This section searches for the pressure at which Ca2GeO4 (I4/mmm) has a mean nearest-neighbour distance of 1.984 Å, within 0.002 Å. The runs use rigid-ion Morse in LAMMPS 22 Jul 2025. Results are available for 0, 5, 10 and 15 GPa, and nowhere in between.

At 0 GPa, the starting run gives 2.003 Å. It is known that pressure usually brings the atoms closer together. With the current value too high, the next setting is 5 GPa, and it gives 1.985 Å. That is within the tolerance. The setting sought is 5 GPa, with 1.985 Å, found after two runs.